Runs with PBEsol in Quantum ESPRESSO 7.5 determine at which thickness of a film with (11-20) faces the mean nearest-neighbour distance of CoCu (WC type) comes to 2.3576 Å, within 0.0003 Å. Only the settings 4.9, 6.1, 7.4 and 8.6 Å are accessible to the calculations.

The run at 4.9 Å comes first and gives 2.3509 Å.

With the value of the first run too low at the extreme setting, the search can proceed in one direction only. It continues with 6.1 Å, giving 2.3568 Å.

The last step went the right way but not far enough, so 8.6 Å is next. It gives 2.3696 Å.

With the target bracketed by 6.1 Å and 8.6 Å, the run at 7.4 Å gives 2.3575 Å.

This is within tolerance of the target, 2.3576 Å, and the search ends after four runs.